Calculations with PBE in the unnamed code were run on one candidate at a time to find which of 8 crystals of space group R3m had a density of 8.4 g/cm³, within 0.1 g/cm³. Each candidate is listed below with its mean atomic mass, which was known before the search.

| candidate | mean atomic mass (u) |
|---|---|
| ZnPb3Se3S | 119.5 |
| AlGa7P6N2 | 45.6 |
| Al5As3P2 | 42.2 |
| Si3Sn | 50.7 |
| ZnGeP2 | 50.0 |
| Mn2Hg2SeS3 | 85.8 |
| HgSnCO | 86.8 |
| Ga4InP5 | 54.9 |

Earlier results for crystals of space group R3m showed that those with a higher mean atomic mass mostly had a higher density. This guided the choice of candidates.

The first calculation, for Ga4InP5, gave 4.1 g/cm³.

Since the last result fell short of the target, HgSnCO was tried next, as its mean atomic mass of 86.8 u was higher. It gave 8.4 g/cm³.

This crystal met the tolerance, and the search ended with it. In total, two runs were made.